# Biaxial strain in the (100) plane required for a target Fermi velocity in TiSi (Cmmm)

The question considered is which biaxial strain in the (100) plane brings the Fermi velocity of TiSi (Cmmm) to 4.149 ×10⁵ m/s, with a tolerance of 0.020 ×10⁵ m/s. It is answered by PBEsol calculations in GPAW. The search is restricted to the computed settings, namely 0, +1, +2 and +3 %.

At +1 %, the initial calculation yields 4.270 ×10⁵ m/s.

As the result exceeds the target and its dependence is not yet known, a further run is made at +3 %. It gives 4.075 ×10⁵ m/s.

On a straight line through the last two results, the target lies at approximately +2.2 %. At +2 %, the closest available setting, the value is 4.162 ×10⁵ m/s.

With this result the target of 4.149 ×10⁵ m/s is met within the tolerance, and the search ends.